Target: a formation energy of -1.2579 eV/atom, within 0.0300 eV/atom, from a pool of 11 crystals that contain boron. Each run covers one candidate, using rVV10 in VASP.

The table below lists the volume per atom for each candidate, as known from earlier calculations.

| candidate | structure | volume per atom (Å³) |
|---|---|---|
| B2PN | P-6m2 | 12.64 |
| B2SbN | P-6m2 | 16.35 |
| AlBAs2 | P-3m1 | 18.92 |
| GaB2N3 | R32 | 11.06 |
| GaB3P2N2 | Pmm2 | 13.98 |
| InB2N3 | R32 | 14.22 |
| AlBP2 | P3m1 | 15.44 |
| Al2In2BN5 | R3m | 11.97 |
| BN | wurtzite | 6.03 |
| GaB2As3 | Imm2 | 17.11 |
| MnCoNi2B2 | Fmm2 | 8.97 |

Among crystals that contain boron, a larger volume per atom has mostly gone with a higher formation energy in earlier results, and the search uses this as a guide.

We start with AlBAs2, which gives 0.1839 eV/atom.

The value lies above the target. Next is Al2In2BN5, whose volume per atom of 11.97 Å³ is smaller, and it gives -0.4629 eV/atom.

Above target, so we choose a smaller volume per atom. MnCoNi2B2 (8.97 Å³) gives -0.2119 eV/atom.

This run on MnCoNi2B2 went the wrong way, showing that volume per atom is not the only factor. We continue the search. With the result too high, we turn to BN, which has a smaller volume per atom (6.03 Å³). Result: -1.2374 eV/atom.

The search is therefore over: this crystal meets -1.2579 eV/atom.